Which of 12 crystals of space group R-3m has a minimum direct gap of 2.5 eV, within 0.1 eV? We calculate the minimum direct gap of one candidate at a time with LDA in FLEUR. Before these calculations, PBE relaxes the crystal structures. The mean atomic mass of every candidate is already known, as the table below lists.

```
candidate   mean atomic mass (u)
MgZrN2                        36
Pb2TeSe                      155
Li4SeS                        23
B6P                           14
LiAsO2                        28
Sc2Hf2InN5                    63
LiBiO2                        62
Sc5In2N7                      39
Y3InN4                        55
NaBiO2                        66
KBiO2                         70
Na3AuI4                       97
```

The search draws on a trend in earlier results for crystals of space group R-3m. Those with a higher mean atomic mass mostly show a smaller minimum direct gap.

1. The first candidate is LiAsO2, and its minimum direct gap comes out at 1.6 eV.
2. Since the value lies below the target, we choose B6P for its lower mean atomic mass, 14 u. Its result is 2.5 eV.

That matches the target of 2.5 eV, and the search ends after two runs.